How the pressure must be set to reach the wanted band gap in AlInO3 (P6_3/mmc)

Find the pressure that brings the band gap of AlInO3 (P6_3/mmc) to 2.532 eV within 0.008 eV. Calculations use PBE in FLEUR. All structures were first relaxed using PBEsol. Calculations can only be run at the following settings: 0, 1.5, 3 and 4.5 GPa.

We start at 0 GPa and obtain 2.377 eV. Since the first run was already at an end of the range and came out too low, all remaining settings lie on one side. 1.5 GPa is next and gives 2.431 eV. Linearly, the target would lie at about 4.3 GPa. The closest setting available is 4.5 GPa. It gives 2.537 eV. The result agrees with the target of 2.532 eV within the tolerance, so no further runs are needed.